The Young's modulus of crystals that contain aluminium: a screening

The task: among 10 crystals that contain aluminium, find a crystal with a Young's modulus of 569.6 GPa, within 20.0 GPa. SIESTA with PBEsol+D3 calculates one candidate after another.

The table below lists the volume per atom of every candidate, taken from earlier calculations.

```
candidate,structure,volume per atom (Å³)
AlN,rock salt,8.246
Al2AgAuS4,I-4,20.267
GaAlN2,P3m1,10.892
AlGaIn2O6,P-6m2,11.314
Ga3AlAs4,P-43m,22.727
Al4Se3S,P3m1,23.540
AlN,NiAs type,8.450
AlCuO2,R-3m,9.793
AlInSbP,P3m1,27.094
AlN,zinc blende,10.423
```

Earlier results for crystals that contain aluminium guide the search. In these crystals, the Young's modulus is mostly lower when the volume per atom is larger. Starting with GaAlN2, we find a Young's modulus of 284.6 GPa. This is too low, so the next candidate has a smaller volume per atom: AlN (rock salt), with 8.246 Å³. It gives 561.1 GPa. So the search ends here, with the crystal it looks for.